Search for the biaxial strain in the (001) plane at which KTaO3 (cubic perovskite) reaches a target density

At which biaxial strain in the (001) plane does the density of KTaO3 (cubic perovskite) reach 6.881 g/cm³, within 0.020 g/cm³? Calculations with PBEsol in VASP 6.6.1 answer this. The available settings are limited to -2, -1, 0, +1 and +2 %.

First run at 0 %: 7.006 g/cm³.

The current value is too high. It is known that stretching a crystal usually lowers its density. The next setting is therefore +1 %, giving 6.891 g/cm³.

This meets the target within the tolerance. The search ends after two runs.